### Selection from crystals of three elements by volume per atom

The aim is to identify, among 10 crystals of three elements, one with a volume per atom of 16.4 Å³ (within 0.7 Å³), calculating candidates one after another with PBE in VASP 6.6.1. Below, the candidates are listed together with their mean atomic mass, which is known beforehand.

| candidate | mean atomic mass (u) |
|---|---|
| Zr3MnFe8 (R3m) | 65 |
| Mn2Os5Si4 (Pbam) | 107 |
| YNiSi (Pnma) | 59 |
| GeSnTe4 (Cmc2_1) | 117 |
| HfVP (Pnma) | 87 |
| CdSiN2 (R3m) | 42 |
| MgHg2O3 (Cmc2_1) | 79 |
| La3InB (Pm-3m) | 108 |
| Nb3V3As2 (R32) | 73 |
| Al5CuMo2 (P4/mmm) | 49 |

Among crystals of three elements, a higher mean atomic mass has mostly gone with a larger volume per atom in earlier results, and the choice of candidates follows this trend.

First in line is Zr3MnFe8, yielding 13.9 Å³.

Since the value is below the target, the next choice is Nb3V3As2, whose mean atomic mass is higher at 73 u. The result is 15.2 Å³.

A linear estimate from the last two results places the target near a mean atomic mass of 80 u, so MgHg2O3, at 79 u the closest among those left, is calculated next. It yields 16.2 Å³.

The search thus ends with this crystal, which meets the target within the tolerance.